Among 13 crystals of four elements, I looked for one with an effective hole mass of 0.74 mₑ within 0.09 mₑ, calculating the effective hole mass with r2SCAN in VASP for one candidate at a time. The structures used here had been relaxed with PBE in advance. Earlier calculations provide the band gap for each of the candidates. These values are collected in the table below.

| candidate | structure | band gap (eV) |
|---|---|---|
| Mg2SiSnN4 | I-4 | 2.5 |
| LaLuAl2O6 | I-42m | 4.4 |
| Ga6SbAsP4 | Cm | 0.5 |
| ScBi3Se2O4 | Amm2 | 1.5 |
| ZrHfGe2O8 | I-4m2 | 4.6 |
| Al2Ga2As3P | Cm | 1.3 |
| BaTi2SnO6 | Pmm2 | 2.0 |
| Li2TiWO6 | Pmm2 | 1.6 |
| LaTlSeS | R3m | 2.2 |
| GaAgSeS | Pc | 0.8 |
| ZrHfPb2O6 | R3m | 3.5 |
| Cs2BiAsO4 | C2 | 2.6 |
| CaTiSeO2 | P3m1 | 0.9 |

Within crystals of four elements, earlier calculations show that the effective hole mass mostly rises together with the band gap, such that a larger band gap means a larger effective hole mass. The search followed this trend.

1. I began with Ga6SbAsP4 and found an effective hole mass of 0.17 mₑ.
2. The value falls short of the target. I therefore chose a candidate with a larger band gap, namely Al2Ga2As3P (1.3 eV), and obtained 0.20 mₑ.
3. That is too low. Moving to a larger band gap, I calculated BaTi2SnO6, whose band gap is 2.0 eV, and found 1.42 mₑ.
4. Drawing a straight line through the two most recent points, I expect the target at a band gap of roughly 1.6 eV. I therefore calculated Li2TiWO6, whose band gap of 1.6 eV is the closest left, and obtained 1.57 mₑ.
5. The calculation for Li2TiWO6 departs from the rule of thumb, moving away from the target. Other factors besides the band gap evidently play a role. I proceeded with the search. Since the result is above the target, the next candidate was ScBi3Se2O4, with a smaller band gap of 1.5 eV. This gave 0.68 mₑ.

This crystal is therefore the one I was looking for.